Setting the biaxial strain in the (001) plane to hit a target density for ZrTaC2 (Pmm2)

To find the biaxial strain in the (001) plane that gives ZrTaC2 (Pmm2) a density of 10.47 g/cm³ (within 0.02 g/cm³), I ran SevenNet with SevenNet-l3i5 at several settings. We can only run it at -2.25, -1.5, -0.75 and 0 %.

First I tried 0 %. The result was 10.15 g/cm³. We are too low at this point. It is known that stretching a crystal usually lowers its density. That points to -0.75 %, which gives 10.25 g/cm³. From the last two runs, a linear estimate gives roughly -2.40 %. So I ran -2.25 %, the nearest setting. That gave 10.46 g/cm³. This lies within the tolerance of the target. The search took three runs.

Below is each run I described, in the same order.

```
strain (%)  density (g/cm³)
0                     10.15
-0.75                 10.25
-2.25                 10.46
```